## CdS (zinc blende): finding the biaxial strain in the (001) plane that gives a target volume per atom

The question addressed by these Stillinger-Weber calculations in LAMMPS 22 Jul 2025 is at which biaxial strain in the (001) plane the volume per atom of CdS (zinc blende) equals 26.190 Å³, within a tolerance of 0.070 Å³. Only the settings 0, +1.5, +3 and +4.5 % were available for the runs.

We start at 0 %, where the calculation yields 24.833 Å³. At this point the result is too low. It is known that stretching a crystal usually gives it more volume. This points the search toward +3 %, where the value is 25.783 Å³.

From the last two runs, a linear estimate puts the target at about +4.3 %. The closest setting available is +4.5 %, and there the result is 26.238 Å³. That value is close enough to the target of 26.190 Å³, and no further runs are needed.